**Search over biaxial strain in the (010) plane for a target maximum zone-centre phonon frequency without LO shift of AlAg (Pmmn)**

To find out which biaxial strain in the (010) plane brought the maximum zone-centre phonon frequency without LO shift of AlAg (Pmmn) to 265.8 cm⁻¹ (within 1.0 cm⁻¹), I did a series of calculations in the unnamed code with PBE. Only the settings -1.2, 0, +1.2 and +2.4 % were available for runs, so I could not check anything in between.

The first run, at +1.2 %, gave 271.1 cm⁻¹. Too high, and one point was not enough to know the direction. A second run at 0 % gave 277.8 cm⁻¹. A linear estimate from the previous two points gave about +2.1 %. I ran the nearest available setting, +2.4 %, which gave 265.9 cm⁻¹. Since that was close enough to 265.8 cm⁻¹, no further runs were needed.

The table below lists every run from above, in the order it was made.

```
strain (%)  max. phonon at Γ, no LO shift (cm⁻¹)
1.2                                        271.1
0                                          277.8
2.4                                        265.9
```